This exercise finds the biaxial strain in the (0001) plane giving LiOsO3 (R-3c) a strain normal to the plane of 2.006 %, within 0.200 %. All runs are PBEsol calculations in SIESTA. Only the settings -1.5, -0.75, +0.75 and +1.5 % are available for runs.

A first run at -0.75 % returns 0.957 %. So far the result is too low. We know that a crystal that is stretched in a plane usually gets thinner across it. This points to -1.5 % as the next setting, which gives 1.903 %. The deviation from the target of 2.006 % is within the tolerance, so no further runs are needed.